This page records a search among 13 crystals that contain arsenic for a mean nearest-neighbour distance of 2.1228 Å, within 0.0400 Å. Each candidate is calculated in turn with rev-vdW-DF2 in Quantum ESPRESSO.

The table below gives the known mean atomic mass of every candidate.

```
candidate,structure,mean atomic mass (u)
Ge2Sn2AsS2Cl,Pm,69.6
Sb3AsSeS2,Cm,83.3
B6AsN5,P-62m,17.5
Sn2AsF,Pmn2_1,82.8
SiPbSbAs,R3m,108.0
LiGa3As2Se2,P-4m2,65.5
GaB3As2N2,Pmm2,35.0
Cd2Si2As3I3,Cm,88.6
As2Se3,C2/m,77.4
Ga8As3N5,P3m1,53.3
AlAuAsCl,P3m1,83.6
Ga3CuAs2Se2,P-4m2,72.6
PdAs6H12O4,C2/m,27.5
```

Among crystals that contain arsenic, a higher mean atomic mass has mostly been found together with a larger mean nearest-neighbour distance in earlier results. The choice of the next candidate was guided by this.

For Cd2Si2As3I3, the first candidate, a mean nearest-neighbour distance of 2.6817 Å is calculated. With the result above the target, Ga8As3N5 is calculated next, as its mean atomic mass of 53.3 u is lower. This yields 2.1438 Å. With this, the sought crystal is found, and no further candidates were calculated.